I sought the biaxial strain in the (0001) plane at which the band gap of GaIn3Se2S2 (P3m1) reaches 0.33 eV within 0.04 eV, using PBE+D3(BJ) calculations in GPAW. Calculations can be carried out only at the following settings: -3, -1.5, 0 and +1.5 %.

The first run, at 0 %, gave 0.61 eV. With the result above the target and no direction yet known, I tried -1.5 % next, which gave 0.89 eV. From a linear estimate through the last two points, the target should lie at roughly +1.5 %. I chose +1.5 % as the nearest available setting, which gave 0.33 eV. I consider the search complete at +1.5 %, where I obtain 0.33 eV. In all, it required three runs.